At which pressure does the volume per atom of TlGe2AsN4 (I-4) come to 13.4 Å³, within 0.1 Å³? Calculations with LDA in SIESTA 5.4.2 answer this. Runs are available only at the following settings: 0, 2, 4 and 8 GPa.

At 8 GPa, the starting point, the result is 12.4 Å³. Going to 2 GPa is the natural next step, because the value is too low and pressure lowers the volume per atom. The run at 2 GPa gives 13.4 Å³. This result is close enough to the target of 13.4 Å³, and the search stops after two runs.